Locating the strain along [0001] under uniaxial stress at which GaAlN2 (R-3m) attains a required mean nearest-neighbour distance

The aim here is to find the strain along [0001] under uniaxial stress for which GaAlN2 (R-3m) has a mean nearest-neighbour distance of 2.0669 Å, to within 0.0006 Å. Calculations were carried out with VASP at the PBE level. Runs are available at -0.8, 0, +0.8 and +1.6 % and at no other settings.

Starting at 0 %, we obtain 2.0712 Å. Given that stretching a crystal usually moves its atoms apart, and that the value found so far is too high, the search continues at −0.8 %. The result there is 2.0672 Å. This lies within the tolerance, and the search ends here.